Finding the strain along [111] under uniaxial stress that gives BaTiO3 (cubic perovskite) a chosen density

The question now is at which strain along [111] under uniaxial stress the density of BaTiO3 (cubic perovskite) reaches 6.07 g/cm³, to within 0.01 g/cm³. I answer it with PBEsol calculations in SIESTA. I can only run the calculation at -1, 0, +1 and +2 %, so I will restrict the search to these settings.

The first run, at 0 %, gives 6.15 g/cm³.

I have a value that is too high. Because stretching a crystal usually lowers its density, the next setting to try is +1 %, and it yields 6.11 g/cm³.

Drawing a straight line through the last two results, I expect the target near +2.0 %. I take the closest available setting, +2 %, and get 6.08 g/cm³.

This is close enough to the target of 6.07 g/cm³, and the search ends after three runs.